# Searching crystals of three elements for a given Drude plasma energy

Target: a Drude plasma energy of 5.54 eV, within 0.07 eV. Candidates: 11 crystals of three elements. Each is calculated in turn with r2SCAN in the unnamed plane-wave code.

Below is the Fermi velocity for each candidate, as found in earlier calculations.

```
candidate,mean Fermi velocity (×10⁵ m/s)
CuIrW2 (Pmm2),4.2
Ta2PtRu (I4/mmm),5.9
InNi2Cu (P4/mmm),4.4
TiMoSi (P3m1),3.4
NbRuGe (P-6m2),6.0
PdTeSe (P3m1),5.8
Ga2CuIr (P4/mmm),4.9
ZrAlNi2 (Heusler),3.5
AlCuRh (half-Heusler),6.1
ZrWSi2 (P-6m2),4.2
Sc2GeSe (R-3m),5.6
```

The choice is guided by earlier results for crystals of three elements: where the Fermi velocity is higher, the Drude plasma energy is mostly higher as well.

First: InNi2Cu. Result: 4.53 eV. Since the value is too low, Sc2GeSe is tried next for its higher Fermi velocity of 5.6 ×10⁵ m/s. It gives 2.45 eV. Sc2GeSe goes against the rule of thumb: its result lies further from the target. The Fermi velocity alone does not decide. The search goes on. Since the value is too low, AlCuRh is tried next for its higher Fermi velocity of 6.1 ×10⁵ m/s. It gives 5.51 eV. A match. Search finished after three runs.